Here I try to find, out of 12 crystals of four elements, one whose effective hole mass is 0.281 mₑ within 0.050 mₑ. Each candidate is calculated separately with r2SCAN in VASP. The table gives the band gap of each candidate, taken from earlier calculations.

| candidate | structure | band gap (eV) |
|---|---|---|
| CsKCdSe2 | P-4m2 | 1.25 |
| AlGaIn3As5 | R3m | 0.32 |
| MgCdSnO3 | Pmm2 | 0.80 |
| AlGa3SbAs3 | Cm | 0.80 |
| TaAu3Te2S2 | Cmm2 | 0.93 |
| TiSi2GeO8 | Imm2 | 2.27 |
| SrCaCd4As4 | C2/m | 0.68 |
| Cd4Pb2Se3S3 | P3m1 | 1.60 |
| Mg4ScAlO7 | P6_3/mmc | 4.22 |
| LaScTa2O8 | I-4 | 4.29 |
| Tl3SeO4F | I4/mcm | 3.33 |
| Sr6BiPN2 | Fm-3m | 0.70 |

Among crystals of four elements, those with a larger band gap have mostly shown a larger effective hole mass in earlier results. I relied on this when selecting candidates.

My first calculation is for CsKCdSe2 and gives 1.282 mₑ. Since the value is above the target, I choose AlGaIn3As5, whose band gap is smaller at 0.32 eV. Its result is 0.080 mₑ. A linear estimate from the last two results points to a band gap near 0.48 eV. The closest remaining candidate is SrCaCd4As4, at 0.68 eV, which gives 0.130 mₑ. Too low, so next comes TaAu3Te2S2 with a larger band gap of 0.93 eV, giving 0.354 mₑ. Too high, so next comes MgCdSnO3 with a smaller band gap of 0.80 eV, giving 1.306 mₑ. The result for MgCdSnO3 moved away from the target, against the rule of thumb, so the band gap is not all that counts. I continue the search. To bring the value down, I pick Sr6BiPN2, with a smaller band gap (0.70 eV), and get 0.267 mₑ. So this crystal is the one I was looking for, found after six runs.